12 crystals with the spinel structure that contain oxygen are candidates. Goal: formation energy -3.02 eV/atom within 0.08 eV/atom. The formation energy of each is computed in turn with SevenNet-l3i5 in SevenNet.

Candidates, with mean atomic mass as already known:

```
candidate  mean atomic mass (u)
Sc2ZnO4                   31.33
Zn2SiO4                   31.83
ZnRh2O4                   47.89
Ga2CdO4                   45.12
CdRh2O4                   54.60
Mg2SiO4                   20.10
MgIn2O4                   45.42
MgAl2O4                   20.32
NaTi2O4                   26.10
Mg2PbO4                   45.69
Mg2GeO4                   26.46
Mg2SnO4                   33.05
```

Among crystals with the spinel structure that contain oxygen, a higher mean atomic mass mostly goes with a higher formation energy, according to earlier results. The search uses this.

1. The search begins with NaTi2O4, which gives -2.75 eV/atom.
2. Too high. Next is MgAl2O4, with the lower mean atomic mass of 20.32 u, giving -2.98 eV/atom.

This crystal is the one sought. Search complete.